The question is which of 9 elemental crystals has an elastic constant C12 of 95.2 GPa, within 7.0 GPa. I calculated the elastic constant C12 for one candidate at a time, with CHGNet 0.3.0 in the chgnet package.

From earlier calculations we have the mean nearest-neighbour distance for each candidate:

```
candidate	structure	mean nearest-neighbour distance (Å)
Ac	fcc	4.01
Rh	fcc	2.72
Ge	I4/mmm	2.47
La	fcc	3.76
La	P6_3/mmc	3.76
Ir	fcc	2.74
As	bcc	2.92
S	Pm-3m	2.56
Co	hcp	2.48
```

Among elemental crystals, a larger mean nearest-neighbour distance mostly goes with a lower elastic constant C12. That is what earlier results show. It guided my choice here.

I started with La (P6_3/mmc), which gives 30.2 GPa. The value is too low. Next came As, with a smaller mean nearest-neighbour distance of 2.92 Å. That gives 31.0 GPa. The result is below the target. I moved to a crystal with a smaller mean nearest-neighbour distance, Co with 2.48 Å. It comes out at 92.4 GPa. That matches the target of 95.2 GPa. The search ends with this crystal, after three runs.